## Mean nearest-neighbour distance of Ba2ZrSnO6 (Fm-3m) as a function of pressure

At which pressure does Ba2ZrSnO6 (Fm-3m) attain a mean nearest-neighbour distance of 2.229 Å, to within 0.001 Å? This was determined from r2SCAN calculations performed with the unnamed code. Calculations are available only at the following settings: 0, 1.5, 3 and 4.5 GPa.

An initial calculation at 0 GPa yields 2.248 Å. It is known that pressure usually brings the atoms closer together. As the value so far was too high, the search moved to 3 GPa, where the result was 2.235 Å.

A straight line through the last two runs reaches the target at about 4.4 GPa. The nearest available setting, 4.5 GPa, gives 2.228 Å. With the target of 2.229 Å reproduced within the tolerance, the search is complete.